At what biaxial strain in the (001) plane does the Drude plasma energy of Ti2N (rutile) reach 3.589 eV, to within 0.020 eV? Calculations with PBEsol in the unnamed plane-wave code answer the question. Only certain settings are open to the calculations here, namely 0, +1.2, +2.4 and +3.6 %.

A first calculation at 0 % comes out at 3.930 eV. The search began at an extreme setting, and the result came out too high. That leaves settings on one side only. Trying +2.4 % next gives 3.708 eV.

A linear estimate from the last two runs points to roughly +3.7 %, so the next run is at +3.6 %, the nearest available, giving 3.582 eV. That is within the tolerance, so the search stops here.